Runs with PET-OMAD-S+D3(BJ) in UPET are used to find the share of In replaced by Ga at which InAs (wurtzite) reaches a lattice parameter c of 6.999 Å. A deviation of up to 0.020 Å is accepted. We can run at 0, 25, 50, 75 and 100 %. No other settings are possible.

The search begins with a run at 100 %, which gives 6.518 Å. The first run at an extreme setting gave a value that was too low. This leaves settings on one side only. We therefore try 75 %. The result is 6.664 Å. A straight line through the two latest points suggests 18 %. Running at 25 %, as close as the settings allow, gives 6.902 Å. A straight line through the last two runs reaches the target at about 5 %. The nearest available setting is 0 %. It gives 6.990 Å. The run at 0 % gives 6.990 Å, which meets the target of 6.999 Å. The search took four runs.